Finding the strain along [100] under uniaxial stress that gives Sr2HfTiO6 (Amm2) a chosen transverse strain

The task is to find the strain along [100] under uniaxial stress at which Sr2HfTiO6 (Amm2) has a transverse strain of -0.3 %, within 0.1 %. The calculations are carried out with MACE-MPA-0 in MACE 0.3.16. The set of available settings is limited to -2.4, -1.2, +1.2 and +2.4 %.

The first run, at -2.4 %, gives 0.8 %. At this stage the value is too high. We know that a crystal that is stretched in one direction usually shrinks across it, so we move to +1.2 % and obtain -0.3 %. The target of -0.3 % is met within the tolerance, and the search ends here.